## Finding the right pressure for the volume per atom of SrRuO3 (cubic perovskite)

Which pressure puts the volume per atom of SrRuO3 (cubic perovskite) at 12.28 Å³, allowing 0.03 Å³ either way? Runs with PBE in the unnamed plane-wave code provide the answer. The calculations could be run only at 0, 2.5, 5, 7.5 and 10 GPa.

The first run, at 7.5 GPa, gives 11.94 Å³. The result is too low. Basic physics says that pressure lowers the volume per atom. This makes 5 GPa the sensible next setting. It returns 12.09 Å³. A linear estimate from the last two runs puts the target near 1.8 GPa. We run at 2.5 GPa, the nearest setting. The result is 12.26 Å³. That is within the tolerance, so the search ends here.